The search looks among 15 films that contain aluminium for one with a surface energy of 0.5 J/m², within 0.1 J/m². Each candidate is calculated in turn with PET-OMat-S+D3(BJ) in UPET 0.3.1.

The mean nearest-neighbour distance of every candidate is known from earlier calculations. It is listed in the following table.

```
candidate,crystal structure,film,mean nearest-neighbour distance (Å)
ScAl2InN4(11-20),P3m1,5.0 Å,1.924
AlB2AsP2(010),Imm2,6.9 Å,2.048
Al6SbAs3P2(010),Cm,6.1 Å,2.390
Al2GaAsP2(11-20),P3m1,7.8 Å,2.354
Al2GaSbAs2(11-20),P3m1,8.3 Å,2.486
AlInSe3(11-20),R3c,10.0 Å,2.490
AlCuTe2(110),I-42d,4.2 Å,2.561
AlGa2In3N6(10-10),P31m,15.2 Å,1.964
SrAlGaSe4(101),P4/nbm,7.2 Å,2.450
Al2InN3(11-20),P3m1,9.8 Å,1.896
Al2SbAs(11-20),R3m,6.3 Å,2.505
AlGa2Sb2As(100),Imm2,8.6 Å,2.561
AlGa2As2N(100),I-4m2,3.8 Å,2.156
AlN(11-20),wurtzite,9.4 Å,1.846
ScAlN2(10-10),R-3m,4.3 Å,1.939
```

Earlier results for films that contain aluminium suggest a rule. A larger mean nearest-neighbour distance mostly comes with a lower surface energy. Candidates were chosen with this in mind.

First, Al2SbAs(11-20) is tried. It gives a surface energy of 0.8 J/m². This exceeds the target. AlCuTe2(110) is chosen next, since its mean nearest-neighbour distance of 2.561 Å is larger. The result is 0.5 J/m². The crystal meets the condition. The search took two runs.